We want the thickness of a film with (110) faces that brings the electron affinity of LiH (rock salt) to 1.180 eV, with a tolerance of 0.010 eV. To find it, we run calculations with PBE in GPAW 26.7.0 at several settings. Keep in mind that results can be obtained for 5.7, 8.5, 11.4 and 14.2 Å only, so those are the settings we can check.

As a starting point we take 14.2 Å, which gives 1.260 eV. We began at one end of the range and got a value above the target. The search can only continue in one direction now. Trying 8.5 Å gives 1.041 eV. The results at 8.5 Å and 14.2 Å lie on either side of the target. A run at 11.4 Å, between them, gives 1.186 eV. That is close enough to the target of 1.180 eV, and we can stop.